To find the biaxial strain in the (010) plane at which NaO (Immm) has a density of 2.48 g/cm³ (within 0.01 g/cm³), I did a series of PBE runs with Quantum ESPRESSO. We can run at -3.6, -2.4, -1.2 and 0 %, but not at anything in between or beyond those.

A first calculation at 0 % came out at 2.35 g/cm³.

Because stretching a crystal usually lowers its density, a value that is too low tells you which side of the range to search. I therefore went to -1.2 % and got 2.39 g/cm³.

A linear estimate from the last two points puts the target at roughly -3.9 %, so the next run was at -3.6 %, the closest available setting, giving 2.47 g/cm³.

That falls within the tolerance, so no further runs were needed.